Finding a crystal with a target net spin moment per atom among crystals of three elements

We look for a crystal among 11 crystals of three elements with a net spin moment per atom of 0.81 μB, to within 0.06 μB. Each candidate is calculated separately, using rSCAN in VASP. The geometries used here come from an earlier relaxation with PBEsol.

Earlier calculations have already provided the density of states near the Fermi level of these candidates. They are listed here.

| candidate | structure | DOS within 0.2 eV of the Fermi level (states/eV per atom) |
|---|---|---|
| FeCuSi2 | Pmn2_1 | 0.177 |
| MnFe2Ni3 | P4/mmm | 0.545 |
| Co3Pd3Pt2 | P4mm | 0.738 |
| Co3Ni3Pt2 | P4mm | 0.925 |
| Co2NiPd | P2_1/m | 0.769 |
| ZrCo2Sn | Heusler | 0.195 |
| CrFeSi2 | P2_1 | 0.558 |
| NbRuO4 | Cmmm | 0.539 |
| Fe3Co4Ni | Amm2 | 0.807 |
| Cr2AlAs | P2_1 | 0.800 |
| CrAgTe2 | P-3m1 | 0.266 |

For crystals of three elements, earlier results suggest that the net spin moment per atom is mostly larger when the density of states near the Fermi level is higher. The choice of candidates follows this trend.

First up is Co3Ni3Pt2, with a result of 1.10 μB. Since the value is too high, we pick Cr2AlAs, whose density of states near the Fermi level is lower at 0.800 states/eV per atom. The calculation gives 0.83 μB. That settles it after two runs: this crystal is the one we were looking for.